Finding the biaxial strain in the (001) plane that gives Zn5CdSe3S3 (Cm) a chosen volume per atom

The aim here is to find the biaxial strain in the (001) plane at which the volume per atom of Zn5CdSe3S3 (Cm) reaches 21.482 Å³, to within 0.020 Å³. This was done with calculations using PBEsol in VASP. The calculations were limited to the settings -1.5, -1, -0.5 and 0 %. Any answer therefore refers to one of these values rather than to a point in between.

The first run, at −1.5 %, gives 21.368 Å³.
It is known that stretching a crystal usually gives it more volume. As the result up to this point was too low, this pointed towards −0.5 %, which gave 21.586 Å³.
A linear estimate from the last two runs puts the target at roughly −0.98 %, so the next run was at −1 %, the closest setting available. It gives 21.478 Å³.
Since this is within the tolerance, the search stopped at this point, having taken three runs.

A summary of each run, in the sequence in which they were made, is given in the table below.

```
strain (%)  volume per atom (Å³)
−1.5                      21.368
−0.5                      21.586
−1                        21.478
```